Which of the 13 films with (11-20) faces has an electron affinity of 3.5 eV, within 0.1 eV, is found by calculating candidates in turn with PBE in SIESTA 5.4.2. Before these calculations, the structures were relaxed with PBEsol. From earlier calculations, the band gap of every candidate is known. The values are:

| candidate | crystal structure | film | band gap (eV) |
|---|---|---|---|
| GeTe(11-20) | R3m | 6.2 Å | 0.5 |
| Cd4As2S(11-20) | P3m1 | 4.4 Å | 2.0 |
| Li2NbBiO6(11-20) | R-3 | 5.2 Å | 1.2 |
| GaInSb2(11-20) | P3m1 | 4.5 Å | 1.4 |
| CdSiTeC(11-20) | P3m1 | 3.9 Å | 1.5 |
| NaS(11-20) | P6_3/mmc | 4.5 Å | 1.9 |
| In3AsPN(11-20) | P3m1 | 6.0 Å | 0.5 |
| Pb5SeS4(11-20) | R-3m | 8.4 Å | 1.2 |
| Pb5Te4Se(11-20) | R-3m | 9.0 Å | 0.9 |
| InAlN2(11-20) | – | 8 Å, In at the surface | 1.1 |
| AlH3(11-20) | R-3c | 6.6 Å | 2.3 |
| MgHgTeSe(11-20) | R3m | 8.9 Å | 1.5 |
| Al3In2As3P2(11-20) | R3m | 8.1 Å | 1.3 |

The choice is guided by earlier results for films with (11-20) faces: in these, a larger band gap mostly comes with a smaller electron affinity. First candidate: Cd4As2S(11-20), with 3.2 eV. Too low. Next is a crystal with a smaller band gap, namely NaS(11-20) (1.9 eV), which gives 1.7 eV. The result for NaS(11-20) moved away from the target, against the rule of thumb. The band gap is therefore not all that counts. The search continues. To raise the result, Pb5Te4Se(11-20) is taken next, with a smaller band gap of 0.9 eV. It gives 3.7 eV. From the last two results, a straight line places the target near a band gap of 1.0 eV. Nearest among those left: InAlN2(11-20) (1.1 eV). Result: 4.0 eV. The rule of thumb fails for InAlN2(11-20), whose result moved away from the target. So the band gap is not sufficient as a guide, and the search proceeds. To lower the result, CdSiTeC(11-20) is taken next, with a larger band gap of 1.5 eV. It gives 3.5 eV. This is the crystal that was looked for. The search took five runs.